# Finding the strain along [010] under uniaxial stress that gives AlIn4As5 (Cm) the wanted uniaxial stress

At which strain along [010] under uniaxial stress does the uniaxial stress of AlIn4As5 (Cm) reach -2.335 GPa, within 0.200 GPa? We answer this with PBEsol calculations in VASP. Only -3, -1.5, +1.5 and +3 % are available as settings for the runs.

The first run, at +1.5 %, gives 1.105 GPa.

With the value too high, we turn to -3 %, because more stretching needs more tensile stress. This run gives -2.466 GPa.

That is close enough to the target of -2.335 GPa, and the search ends.